## Adjusting the biaxial strain in the (0001) plane to bring Ga2SeS (R3m) to a target mean nearest-neighbour distance

The task is to find the biaxial strain in the (0001) plane for which the mean nearest-neighbour distance of Ga2SeS (R3m) equals 2.4100 Å, allowing 0.0010 Å. Runs are done with r2SCAN+D4 in VASP. Calculations are limited to the settings -1, 0, +1 and +2 %.

The first calculation, at +1 %, comes out at 2.4018 Å. The result is too low, and stretching a crystal usually moves its atoms apart. Moved to +2 % accordingly, which gives 2.4107 Å. Inside the tolerance, so search finished. Total: two runs.